### Selecting from films that contain selenium by ionisation energy

The task is to find which of 9 films that contain selenium has an ionisation energy of 5.78 eV, within 0.05 eV. The ionisation energy is calculated for one candidate at a time, with PBEsol in GPAW.

The following table gives the mean nearest-neighbour distance of every candidate, as found in earlier calculations.

| candidate | crystal structure | film | mean nearest-neighbour distance (Å) |
|---|---|---|---|
| CuAgSnSe3(010) | Cm | 8.3 Å | 2.447 |
| Pb3SeS2(10-10) | P-3m1 | 11.0 Å | 2.764 |
| BaSe(001) | rock salt | 16.4 Å | 3.239 |
| CaSe(001) | rock salt | 8.8 Å | 2.901 |
| Ge4TeSeS2(010) | Cm | 5.9 Å | 2.446 |
| Sn2SeS3(110) | Imm2 | 15.7 Å | 2.562 |
| ScBSe3(100) | I-4m2 | 3.6 Å | 2.147 |
| Pb3Te2Se(110) | I4/mmm | 12.7 Å | 2.977 |
| Zn5SeS4(100) | Imm2 | 7.7 Å | 2.281 |

Among films that contain selenium, a larger mean nearest-neighbour distance has mostly gone together with a lower ionisation energy in earlier results. This trend, which we apply only within films that contain selenium, guides our choice.

We start with Pb3Te2Se(110) and obtain an ionisation energy of 4.58 eV. Since the result is below the target, we turn to a crystal with a smaller mean nearest-neighbour distance, namely Zn5SeS4(100) (2.281 Å). It gives 5.98 eV. Taking the last two results as points on a straight line places the target at a mean nearest-neighbour distance near 2.380 Å. With 2.446 Å, Ge4TeSeS2(010) is the nearest remaining candidate. It gives 4.83 eV. After three runs, the search stops without finding the crystal it was meant to find. The rule behind the search and the values obtained so far place the wanted mean nearest-neighbour distance between 2.281 Å and 2.446 Å, but no remaining candidate has a mean nearest-neighbour distance in that range. Of the crystals computed, Zn5SeS4(100) came closest, with 5.98 eV.